The pressure at which the density of Ge11Sn5 (P3m1) reaches 5.53 g/cm³ within 0.01 g/cm³ is sought. It is determined by r2SCAN calculations with VASP. Results can be obtained at 0, 1, 2 and 3 GPa and at no intermediate or additional settings.

A first run is made at 0 GPa, giving 5.44 g/cm³. It is known that pressure raises the density. With the current value too low, 2 GPa was therefore chosen next, and 5.62 g/cm³ was obtained. A straight line through the last two runs reaches the target at about 1.0 GPa. The nearest available setting is 1 GPa, which gives 5.53 g/cm³. This result lies within the tolerance of the target value, so no further runs were made.

The runs are summarised in the following table, in order of execution.

\begin{tabular}{lr}
\hline
pressure (GPa) & density (g/cm³) \\
\hline
0 & 5.44 \\
2 & 5.62 \\
1 & 5.53 \\
\hline
\end{tabular}